## Going through films that contain barium to hit a chosen electron affinity

Which of these 13 films that contain barium has an electron affinity of 3.990 eV, within 0.100 eV? We find out by calculating electron affinity for one candidate after another with PBEsol in the unnamed plane-wave code. Here is the band gap of each candidate, from earlier calculations:

```
candidate          crystal structure                     film  band gap (eV)
Ba6Sr5Ca4S15(100)                  –  11 Å, Ca at the surface           1.54
Ba3Lu2O6(101)                 I4/mmm                    8.4 Å           2.73
Ba2SrS3(100)                       –  11 Å, Ba at the surface           1.67
Ba4P2O(110)                     Cmce                   13.0 Å           0.98
Ba2Ag2BiP(11-20)               P-6m2                    4.7 Å           0.62
BaTiS4(110)                     C2/c                   12.7 Å           1.29
BaCd2As2(10-11)                P-3m1                   10.4 Å           0.33
BaFe2Se3(001)                   Pnma                    4.5 Å           0.21
BaZnF4(010)                   Cmc2_1                   14.6 Å           4.64
Ba2CdAs2(100)                 Cmc2_1                    9.1 Å           0.54
BaNiO3(11-20)                 P6_3mc                    8.4 Å           0.56
BaAgP(11-20)                P6_3/mmc                    8.9 Å           0.63
BaO(001)                   rock salt                    8.2 Å           2.08
```

So to pick the next candidate, we lean on what earlier results show for films that contain barium: those with a larger band gap mostly have a smaller electron affinity. First up is Ba2CdAs2(100): 2.929 eV. Since the result is below the target, we pick BaFe2Se3(001) with its smaller band gap of 0.21 eV. That gives 4.552 eV. A straight line through the last two results puts the target at a band gap of about 0.32 eV. The closest remaining candidate is BaCd2As2(10-11), at 0.33 eV, and it gives 4.058 eV. That matches the target of 3.990 eV within the tolerance, so this crystal is the one we wanted.